We search 14 crystals that contain nitrogen for one with a maximum zone-centre phonon frequency without LO shift of 458.75 cm⁻¹, give or take 10.00 cm⁻¹, running PBE in the unnamed code for one candidate at a time.

The mean nearest-neighbour distances of the candidates come from earlier calculations and are listed below.

| candidate | structure | mean nearest-neighbour distance (Å) |
|---|---|---|
| GaInSbN | P222_1 | 2.299 |
| Hf3Ti3N8 | Imm2 | 2.001 |
| Zr2Hf3N5 | R-3m | 2.271 |
| AlIn5N6 | Pmm2 | 2.088 |
| AlGaAs2N4 | P3m1 | 1.934 |
| Al5InN6 | P31m | 1.920 |
| YSc2Ga2N5 | R3m | 2.231 |
| Sc3AlN4 | C2/m | 2.175 |
| ZrMoN2 | R-3m | 2.227 |
| Y3InN4 | R-3m | 2.421 |
| GaInAs2N4 | P3m1 | 2.014 |
| VNCl | Cmmm | 2.065 |
| Lu2Si3N4O3 | P-42_1m | 1.794 |
| Al3BN4 | P-43m | 1.747 |

The choice follows a trend from earlier results: in crystals that contain nitrogen, the mean nearest-neighbour distance and maximum zone-centre phonon frequency without LO shift mostly move in opposite directions, so a larger mean nearest-neighbour distance points to a lower maximum zone-centre phonon frequency without LO shift. We start with Zr2Hf3N5 and get 508.76 cm⁻¹. The result lies above the target. Next is GaInSbN, whose mean nearest-neighbour distance is larger (2.299 Å), and it yields 458.12 cm⁻¹. That matches 458.75 cm⁻¹, and the search ends with this crystal after two runs.